There are 12 candidates, all crystals of three elements. The goal is a transverse speed of sound of 6.530 km/s, with a tolerance of 0.090 km/s. Calculations use PET-OMAD-S in UPET 0.3.1, one crystal at a time. The table lists the mean nearest-neighbour distance for each candidate. The values come from earlier calculations.

```
candidate          mean nearest-neighbour distance (Å)
SrCuO2 (P4/mmm)                                  2.104
ScCo2Si2 (I4/mmm)                                2.352
TaNb2N3 (R32)                                    2.212
AlIn6Sb7 (I-4m2)                                 2.790
PdPtSi2 (Pmc2_1)                                 2.424
Ti2NbB6 (R-3m)                                   1.958
Pb3SeS2 (Cmmm)                                   2.963
Pd2SiGe (P2_1/c)                                 2.454
ZrHf2N4 (R3m)                                    2.103
HfSO (P2_13)                                     2.227
In7BAs8 (Pmm2)                                   2.493
Sr3CaO4 (Pm-3m)                                  2.523
```

Among crystals of three elements, a larger mean nearest-neighbour distance mostly goes with a lower transverse speed of sound. Earlier results show this. The choice of candidate follows it.

The search starts with TaNb2N3. The result is 4.263 km/s.

The result is too low. Next is Ti2NbB6, with a smaller mean nearest-neighbour distance (1.958 Å). It gives 6.492 km/s.

This is the crystal sought. The search ends after two runs.